Which of 16 crystals that contain zinc has a density of 6.59 g/cm³, within 0.40 g/cm³, is determined with LDA in VASP 6.6.1, the density being calculated for one candidate at a time.

Each candidate is listed below with its mean atomic mass, known in advance.

```
candidate   structure  mean atomic mass (u)
ZnBi        rock salt                137.18
ZnGeAs2         P-4m2                 71.96
CeZn        CsCl type                102.75
Zn2GeS3          P3m1                 49.93
ZnRe           P4/mmm                125.80
MgZn2O3         P-3m1                 33.84
ZnIn3           Fm-3m                102.46
ZnO              Cmmm                 40.69
ZnRe2        fluorite                145.93
ZnCd3S4         P-43m                 66.36
NbZn3      Cu3Au type                 72.26
ZnAl2       CdI2 type                 39.78
ZnNi           P4/mmm                 62.04
YZn         CsCl type                 77.14
TiZn        CsCl type                 56.62
Ti3Zn      Cu3Au type                 52.25
```

The choice is guided by earlier results for crystals that contain zinc, in which those with a higher mean atomic mass mostly have a higher density.

The search starts with ZnRe2, giving 15.78 g/cm³. The value lies above the target. The next candidate, Ti3Zn, has a lower mean atomic mass (52.25 u) and yields 5.81 g/cm³. A straight line through the last two results places the target at a mean atomic mass of about 59.58 u. Of the remaining candidates, ZnNi comes nearest (62.04 u) and gives 9.28 g/cm³. A mean atomic mass of about 54.45 u is estimated for the target by a straight line through the last two points. TiZn, with 56.62 u, comes nearest and yields 6.52 g/cm³. The target value of 6.59 g/cm³ is reached with this crystal, after four runs in total.